## Crystals of space group P6_3/mmc that contain silicon: search for a crystal with the required density

The task was to find which of 8 crystals of space group P6_3/mmc that contain silicon has a density of 2.411 g/cm³, within 0.200 g/cm³. The density was calculated for one candidate at a time with PBE in SIESTA. The mean atomic mass was known for each candidate in advance:

```
candidate,mean atomic mass (u)
NiSi,43.4
SiO2,20.0
CuAgSi,66.5
LaIr3SiGe,136.0
Si,28.1
LaCuSi,76.8
Ca2Si,36.1
CdCuSi,68.0
```

Earlier results for crystals of space group P6_3/mmc that contain silicon showed that those with a higher mean atomic mass mostly had a higher density. This trend was used to choose the next candidate.

The search started with SiO2, which gave 1.882 g/cm³.

To bring the value up, a higher mean atomic mass was needed. Si, at 28.1 u, was calculated and returned 2.254 g/cm³.

This crystal fulfilled the target, 2.411 g/cm³, and the search ended after two runs.